### Selection of a crystal by band gap from films that contain aluminium

Target: a band gap of 1.480 eV, within 0.090 eV. Candidates: 10 films that contain aluminium. Method: PBE in GPAW, one candidate per run.

Known values of the mean nearest-neighbour distance, from previous calculations, for all candidates:

| candidate | crystal structure | film | mean nearest-neighbour distance (Å) |
|---|---|---|---|
| TaAl12(001) | – | 8 Å, Al at the surface | 2.7223 |
| Al3PN2(110) | Cmc2_1 | 15.1 Å | 1.9746 |
| AlGa2SbAs2(010) | Imm2 | 6.3 Å | 2.5249 |
| AlAgSeS(010) | Cc | 8.3 Å | 2.3722 |
| NaLiAl2S4(11-20) | P3m1 | 7.7 Å | 2.2987 |
| AlBAs2(11-20) | R3m | 3.7 Å | 2.1091 |
| BaAl2In2(100) | – | 9 Å, In at the surface | 2.9183 |
| AlAs(11-20) | wurtzite | 16.2 Å | 2.4625 |
| TaAl8Ag4(001) | – | 8 Å, Ag at the surface | 2.6994 |
| AlCuTe2(110) | I-42d | 6.5 Å | 2.5838 |

The search is guided by earlier results for films that contain aluminium, in which a larger mean nearest-neighbour distance mostly came with a smaller band gap.

First, NaLiAl2S4(11-20) is calculated. Result: 2.423 eV. Since the value is above the target, the search moves to a larger mean nearest-neighbour distance. AlCuTe2(110), at 2.5838 Å, yields 0.291 eV. A straight line through the last two results puts the target at a mean nearest-neighbour distance of about 2.4248 Å. Of the remaining candidates, AlAs(11-20) comes nearest (2.4625 Å) and gives 1.522 eV. The search ends with this crystal.